**Looking through crystals of space group P6_3/mmc for the right minimum direct gap**

The question was which of 8 crystals of space group P6_3/mmc has a minimum direct gap of 7.38 eV, within 0.20 eV. I calculated the minimum direct gap one candidate at a time with HSE06@PBE in GPAW 26.7.0. These calculations start from structures that had already been relaxed with r2SCAN+D3(BJ).

Below is the mean atomic mass of each candidate, which was known beforehand.

```
candidate  mean atomic mass (u)
GaSe                         74
PF5                          21
GeC                          42
BiF5                         51
SbF5                         36
InTe                        121
WS2                          83
AsF5                         28
```

To choose, I relied on what earlier results show for crystals of space group P6_3/mmc: where the mean atomic mass is higher, the minimum direct gap is mostly smaller. The first candidate was PF5, and its minimum direct gap came out as 10.09 eV. Since the result was too high, I moved to a crystal with a higher mean atomic mass, BiF5 (51 u), and got 4.39 eV. Going by a straight line through the last two results, a mean atomic mass of about 35 u should hit the target. That made SbF5, with 36 u, the next choice, and it gave 6.60 eV. A linear estimate from the last two results gives a mean atomic mass of about 31 u. The nearest candidate still left was AsF5 (28 u), which gave 7.43 eV. That matches the target of 7.38 eV, so the search among the crystals ended here after four runs.